**Locating the pressure at which Sc (hcp) reaches a set maximum zone-centre phonon frequency without LO shift**

For Sc (hcp), we look for the pressure at which the maximum zone-centre phonon frequency without LO shift equals 259.8 cm⁻¹ to within 2.0 cm⁻¹. Each run uses PBEsol in Quantum ESPRESSO 7.5. The setting can take the values 0, 2, 4 and 6 GPa, and runs at intermediate settings are not possible.

A first run at 0 GPa yields 236.0 cm⁻¹. Run one was made at the edge of the available settings. Its value was too low, which leaves settings on one side only. Setting 4 GPa comes next and gives 259.2 cm⁻¹. The result is close enough to 259.8 cm⁻¹, and no further runs are needed.